Solving for share of Cl replaced by F: the volume per atom of RbCl (rock salt)

For RbCl (rock salt), we search for the share of Cl replaced by F at which the volume per atom equals 22.51 Å³ within 0.60 Å³. All runs use PET-OMAD-S in UPET 0.3.1. Only 0, 25, 50, 75 and 100 % are available as settings for the runs.

A first run at 0 % returns 35.01 Å³. We start at the end of the available settings, and the value comes out too high. The remaining settings all lie on one side, so we take 50 % next and find 29.78 Å³. The value approaches the target without reaching it, so we run at 100 %. The result is 22.10 Å³. The result meets the target 22.51 Å³ within the tolerance, and we stop here after three runs.